Search over biaxial strain in the (0001) plane for a set density of MgFeO2 (R-3m)

The question is which biaxial strain in the (0001) plane brings the density of MgFeO2 (R-3m) to 5.016 g/cm³, within 0.010 g/cm³. Calculations with PBEsol in GPAW 26.7.0 answer it. Runs are possible only at -1.6, -0.8, 0, +0.8 and +1.6 %.

The search starts at 0 %. The result is 4.920 g/cm³. The value so far is too low. It is known that stretching a crystal usually lowers its density. This points to -1.6 %. The run there gave 5.019 g/cm³.

At -1.6 %, the result is 5.019 g/cm³. This meets the target of 5.016 g/cm³. The search took two runs. For an exact 5.016 g/cm³, interpolation between runs suggests about -1.552 %.